For Al2SeS (P3m1), the band gap depends on the biaxial strain in the (0001) plane. Runs with r2SCAN+D3(BJ) in VASP 6.6.1 are used to find where it equals 1.38 eV, within 0.01 eV. Runs are possible at 0, +1.5, +3 and +4.5 % and at no other setting.

A first calculation at 0 % gives 1.57 eV. The opening run sat at one end of the range of settings. Its value is too high. This leaves only the settings on one side. The search continues with +3 %, which yields 1.37 eV. The tolerance is satisfied. The search therefore ends. Interpolation puts the setting for exactly 1.38 eV at about +2.85 %.